We have 14 crystals that contain sulfur. We look for one with a minimum direct gap of 0.42 eV, within 0.08 eV. Each candidate is calculated separately with r2SCAN+rVV10, using VASP. The atomic positions and cells had already been relaxed with r2SCAN.

We start from the mean atomic mass, which is known for all candidates:

```
candidate    structure  mean atomic mass (u)
SnPb4S5           R-3m                 110.8
TlAu3S2           C2/m                 143.2
ZnPbSeS           P3m1                  95.9
MgZnSeS           P3m1                  50.2
KAlTeS            Pmm2                  56.4
K2NbAgS4          Fddd                  50.9
MgZnS2             R3m                  38.5
Ba2Li2CS         P-6m2                  55.4
Cd5TeSe2S2       I-4m2                  91.2
Ge3Sb2Te3S3         Cm                  85.5
AlGaIn2S6           P1                  51.9
Zr2As3PS12          Pm                  45.7
ZnS                R3m                  48.7
Pb6Te2SeS3        C2/m                 139.5
```

Among crystals that contain sulfur, a higher mean atomic mass mostly goes with a smaller minimum direct gap. This is known from earlier results, and it guides our choice.

1. The search begins with Cd5TeSe2S2, which gives 0.87 eV.
2. We are too high. A crystal with a higher mean atomic mass should help. SnPb4S5 has 110.8 u and gives 0.39 eV.

This is the crystal sought. We found it after two runs.